**Screening single layers for a target ionisation energy**

The task is to find which of 15 single layers has an ionisation energy of 7.216 eV, within 0.100 eV. We shall calculate the ionisation energy with HSE06@PBE in GPAW, taking one candidate after another. The crystal structures used here had already been relaxed with PBE, which is a different method.

Before we begin, it helps to look at the band gap of each candidate, known from earlier calculations.

| candidate | band gap (eV) |
|---|---|
| Hg2MoO4 | 3.533 |
| PtSe2 | 1.849 |
| GeBrN | 2.506 |
| MoO3 | 3.515 |
| InCl | 3.510 |
| GaGeBiSe4 | 0.995 |
| HfIN | 1.923 |
| MoS3 | 2.198 |
| MgH2O2 | 5.000 |
| GaP | 2.107 |
| SiGeSn2Se2S6 | 1.196 |
| Ga3Te2S | 2.433 |
| In3Se2S | 2.152 |
| Y2Se3 | 3.014 |
| LiBiCl4 | 3.825 |

Earlier results for single layers show that those with a larger band gap mostly have a higher ionisation energy. We use this to guide our choice.

We begin with SiGeSn2Se2S6, which gives an ionisation energy of 6.739 eV. Since the value is too low, we look for a larger band gap. PtSe2 has 1.849 eV, and its result is 6.102 eV. Against the rule of thumb, PtSe2 takes us further from the target. This shows that band gap is not the only thing that matters, but we continue. Since the value is too low, we look for a larger band gap. Y2Se3 has 3.014 eV, and its result is 7.214 eV. This lies within the tolerance, so we have found our crystal after three runs.